### Tuning the heat capacity at 300 K of CaF2 (fluorite) by pressure

The question is which pressure brings the heat capacity at 300 K of CaF2 (fluorite) to 20.9 J/(K·mol of atoms), with a tolerance of 0.1 J/(K·mol of atoms). It is answered with PBE calculations in VASP. The available settings are limited to 0, 4, 8 and 16 GPa.

The initial run is at 0 GPa. It gives 22.9 J/(K·mol of atoms). The first run used the setting at one end of the range. Its value was too high. Only settings on one side are left, so 8 GPa is next. It gives 21.7 J/(K·mol of atoms). A linear estimate based on the last two runs gives roughly 13.3 GPa. The next run uses 16 GPa, nearest to that, and yields 20.9 J/(K·mol of atoms). This meets the target within the tolerance. The search ends after three runs.